## Setting the volume per atom of RuRe3 (Imm2) by strain along [001] under uniaxial stress

At which strain along [001] under uniaxial stress does the volume per atom of RuRe3 (Imm2) reach 14.074 Å³, within 0.010 Å³? PBEsol calculations in VASP 6.6.1 answer this. Only the settings -3.6, -2.4, -1.2 and 0 % can be computed.

At 0 %, the first run yields 14.234 Å³.

It is known that stretching a crystal usually gives it more volume. The value so far is too high, so the search continues with -1.2 %, which yields 14.156 Å³.

By a linear estimate the target lies at about -2.5 %. The run at -2.4 %, the nearest setting, gives 14.081 Å³.

The result lies close enough to 14.074 Å³, within the tolerance, and the search is complete.

The runs, in the order performed, are as follows.

| strain (%) | volume per atom (Å³) |
|---|---|
| 0 | 14.234 |
| -1.2 | 14.156 |
| -2.4 | 14.081 |